The task is to find which of 8 crystals of space group Pm-3m has a Debye temperature of 813.95 K, give or take 30.00 K. Each candidate is calculated in turn with PBEsol, using the unnamed code. For each of the candidates, the mean nearest-neighbour distance is known from previous calculations:

| candidate | mean nearest-neighbour distance (Å) |
|---|---|
| Al4SbAs3 | 2.6881 |
| Hf3VN4 | 2.2176 |
| Y3InN | 2.5775 |
| Ti3CrN4 | 2.0871 |
| Lu4SeS3 | 2.6859 |
| Ba3InO | 2.9329 |
| TiCr3N4 | 2.0591 |
| Ti4C3N | 2.1345 |

Earlier results for crystals of space group Pm-3m show that those with a larger mean nearest-neighbour distance mostly have a lower Debye temperature. This trend guides the choice among the candidates.

The calculation for Ba3InO, the first candidate, gives 184.33 K.

The result is below the target. Turning to a crystal with a smaller mean nearest-neighbour distance, we pick Hf3VN4 (2.2176 Å) and get 549.55 K.

To bring the value up toward the target, we take TiCr3N4, with a smaller mean nearest-neighbour distance of 2.0591 Å. Its result is 811.24 K.

That result lies within the tolerance, which makes this crystal the one being sought. The search ends after three runs.